## A target phonon-limited resistivity at 300 K among crystals that contain silver

Among 9 crystals that contain silver, we looked for one with a phonon-limited resistivity at 300 K of 14.7 μΩ cm, allowing 0.3 μΩ cm, and evaluated the candidates one by one with r2SCAN in the unnamed code.

For each candidate the Drude plasma energy is already known from earlier calculations:

| candidate | structure | Drude plasma energy (eV) |
|---|---|---|
| NaAg2 | cubic Laves | 6.086 |
| InAg2 | Cmcm | 7.939 |
| LuAg | CsCl type | 5.645 |
| TiAl2Ag | P4/mmm | 4.533 |
| AgPd3 | I4/mmm | 4.853 |
| AlAg | P3m1 | 6.625 |
| InCu4Ag | F-43m | 7.097 |
| AlAg | R-3m | 8.034 |
| Cu3Ag | Cmmm | 8.820 |

Among crystals that contain silver, a higher Drude plasma energy has mostly gone with a lower phonon-limited resistivity at 300 K in earlier results, and this guides which candidate to try.

A first calculation for TiAl2Ag yields a phonon-limited resistivity at 300 K of 26.9 μΩ cm.

This is too high, so we turned to a crystal with a higher Drude plasma energy: InCu4Ag, whose Drude plasma energy is 7.097 eV, gives 8.0 μΩ cm.

A linear estimate from the last two results points to a Drude plasma energy of about 6.188 eV. Among those left, NaAg2 (6.086 eV) is closest, with a result of 6.0 μΩ cm.

Against the rule of thumb, NaAg2 took the value further from the target, which shows that the Drude plasma energy alone does not decide the outcome. The search went on. Since the result is too low, we chose AgPd3, whose Drude plasma energy is lower at 4.853 eV, and obtained 14.6 μΩ cm.

This is within the tolerance, so the crystal sought has been found after four runs.